Problem: which of 12 films that contain aluminium has a surface energy of 0.550 J/m², within 0.030 J/m²? The surface energy is calculated with HSE06 in VASP, one candidate at a time.

The following table lists the mean nearest-neighbour distance of each candidate, known from earlier calculations.

```
candidate           crystal structure    film  mean nearest-neighbour distance (Å)
AlInP2(110)                     I-42d   8.0 Å                               2.3838
Al3Ga3Sb2As3P(010)                 Cm  18.4 Å                               2.4502
Al2AsP(100)                    Pmn2_1   3.9 Å                               2.3185
NbAlO4(010)                  P2_12_12   9.9 Å                               1.8512
Al2BAs3(010)                     Imm2  17.1 Å                               2.2199
Al4Sb2AsP(010)                     Cm  10.4 Å                               2.4477
AlGa2As2P(010)                   Imm2  17.8 Å                               2.3926
InAlN2(010)                    Pna2_1  13.3 Å                               1.9210
ZnAlAsSe(11-20)                   R3m   8.0 Å                               2.4101
AlBPN(11-20)                     P3m1   6.3 Å                               1.6887
ZnAlSbTe(11-20)                   R3m   4.3 Å                               2.6031
AlCdAsSe(11-20)                   R3m   6.2 Å                               2.4510
```

For films that contain aluminium, earlier results indicate that the surface energy is mostly lower where the mean nearest-neighbour distance is larger. The choice of candidates follows this trend. We start with InAlN2(010). The result is 1.882 J/m². Too high. Next is a crystal with a larger mean nearest-neighbour distance, namely ZnAlSbTe(11-20) (2.6031 Å), which gives 0.367 J/m². Linear estimate: mean nearest-neighbour distance about 2.5207 Å. Nearest remaining candidate: AlCdAsSe(11-20), 2.4510 Å. Result: 0.536 J/m². The tolerance is met, and the search ends with this crystal.